This search looks for the biaxial strain in the (11-20) plane that gives MoN (NiAs type) a mean nearest-neighbour distance of 2.168 Å, within 0.001 Å. All runs use SevenNet-l3i5 in SevenNet 0.13.0. Only a fixed set of settings is available for runs, namely -1.6, -0.8, 0, +0.8 and +1.6 %.

The first result, at 0 %, is 2.187 Å. Running −0.8 % next gives 2.177 Å. The choice of side comes from the fact that stretching a crystal usually moves its atoms apart, and the value before it was too high. From a straight line through the last two points, the target should be at roughly −1.52 %. At −1.6 %, the nearest setting, we get 2.168 Å. That meets the target: at −1.6 % we get 2.168 Å, close enough to 2.168 Å. It took three runs in total.